# Screening crystals of space group R3m by band gap

Among 12 crystals of space group R3m, we seek one with a band gap of 3.39 eV within 0.10 eV. The calculations use PBEsol as implemented in Quantum ESPRESSO 7.5, one candidate at a time. Structural relaxation preceded these calculations and used PBE.

For guidance, the known mean atomic mass of each candidate appears below.

```
candidate  mean atomic mass (u)
Sc2AlGaN4                    30
In2TeC                       92
ZnSnN2                       53
MnHgTe2                     128
Tl3SbTe3                    160
SrCaNCl                      44
Al2Ga3P5                     42
AlBiO3                       57
Cd3PbSe4                    108
Si3Ge4Sn                     62
K2ZrAlBO6                    28
Ba3Sr2Al9                    59
```

Among crystals of space group R3m, those with a higher mean atomic mass mostly have a smaller band gap, according to earlier results. The search uses this trend.

Our first candidate, Si3Ge4Sn, yields 0.00 eV. This falls short of the target. The next candidate has a lower mean atomic mass. We choose K2ZrAlBO6, with 28 u, which yields 3.35 eV. This lies within the tolerance, so this crystal is the one looked for.